Crystals that contain lithium screened for a given effective electron mass

Among 13 crystals that contain lithium, we looked for a crystal with an effective electron mass of 0.57 mₑ, within 0.02 mₑ. Each candidate was calculated separately with r2SCAN in Quantum ESPRESSO. The geometries came from an earlier relaxation with PBE. Before the search began, we collected the minimum direct gap of each candidate from earlier calculations, as shown in the table.

```
candidate    structure  minimum direct gap (eV)
Li2TiO3           C2/c                     3.02
LiHO            Pmc2_1                     5.12
Li2HIO            Pnma                     4.93
Li3AgO3       P4_2/mnm                     1.69
CsLi3O2          P-3m1                     2.50
LiNbS3             R3c                     1.20
SrLi2MgP2O8        P-3                     6.36
BaLi2MgP2O8        P-3                     6.38
NaLiCl2         P4/mmm                     6.18
LiAgCl2         Pmn2_1                     2.79
LiAgH2          Pmn2_1                     2.38
Li2TaNbS6           R3                     1.10
Li4AgI5         I4/mmm                     3.34
```

For crystals that contain lithium, earlier results had shown that the minimum direct gap and the effective electron mass mostly moved in opposite directions, with a larger minimum direct gap giving a smaller effective electron mass. We relied on this when choosing.

The calculation for the first candidate, LiAgCl2, gave 0.44 mₑ. The value fell short of the target, so the search turned to a crystal with a smaller minimum direct gap, Li3AgO3 at 1.69 eV. The result was 1.20 mₑ. A linear estimate based on the last two results gave a minimum direct gap of about 2.60 eV. CsLi3O2, with 2.50 eV, came nearest of the candidates left and gave 0.50 mₑ. A linear estimate from the last two results placed the target near a minimum direct gap of 2.42 eV. The closest remaining candidate was LiAgH2 (2.38 eV), which gave 0.58 mₑ. This was the crystal we had been looking for, and the search ended there.